At what strain along [1-100] under uniaxial stress is the transverse strain of MgSiO3 (R32) equal to -0.382 %, within 0.070 %? We settle this with rigid-ion Morse calculations in LAMMPS. Keep in mind that the runs are limited to -2.4, -1.2, +1.2 and +2.4 %.

A first run at +2.4 % comes out at -0.686 %. So far the result is too low. We know that a crystal that is stretched in one direction usually shrinks across it. That points us to -1.2 %, and this run gives 0.382 %. The last two runs, joined by a straight line, point to roughly +1.4 %. We take +1.2 %, the nearest option, which gives -0.354 %. That is within the tolerance, so the search ends here after three runs.